Density of InBN2 (P-4m2) tuned by biaxial strain in the (001) plane

Goal: a density of 6.329 g/cm³ (within 0.010 g/cm³) for InBN2 (P-4m2), to be reached by adjusting the biaxial strain in the (001) plane. All runs used PET-OMat-S in UPET. Only the settings -3, -2, -1 and 0 % were available for runs.

Started at 0 %. Result: 6.252 g/cm³. Since the value was too low and stretching a crystal usually lowers its density, the setting was moved to -2 %. That run gave 6.416 g/cm³. A straight line through the last two runs reached the target at about -0.9 %. The nearest available setting was -1 %, which gave 6.333 g/cm³. The result lay within the tolerance, so the search stopped there.